**Dependence of the mean nearest-neighbour distance of InP (zinc blende) on biaxial strain in the (001) plane**

Calculations with VASP at the PBEsol level are used to find the biaxial strain in the (001) plane at which InP (zinc blende) has a mean nearest-neighbour distance of 2.553 Å ± 0.001 Å. Runs exist for -2, -1, 0, +1 and +2 % only. Other settings are not covered.

The search starts at 0 %, which gives 2.546 Å. Value so far: too low. Physically, stretching a crystal usually moves its atoms apart. The search therefore moves to +2 %, with the result 2.561 Å. A linear estimate based on the last two runs gives +0.9 %. The closest available setting is +1 %. It yields 2.553 Å. That lies within the tolerance, so no further runs are made.